### Finding the share of Bi replaced by Sb that gives Bi2S2O (P4/nmm) a wanted lattice parameter a

Calculations with rVV10 in the unnamed code are used to determine the share of Bi replaced by Sb at which the lattice parameter a of Bi2S2O (P4/nmm) comes to 4.009 Å, within a tolerance of 0.001 Å. The settings available for the runs are limited to 0, 5, 12.5 and 25 %.

The first run, at 12.5 %, gives 3.994 Å.

So far the value is below the target. To learn which way to go, we make a second run at 0 %, and it returns 4.009 Å.

This lies within the tolerance of the target, so the search ends here.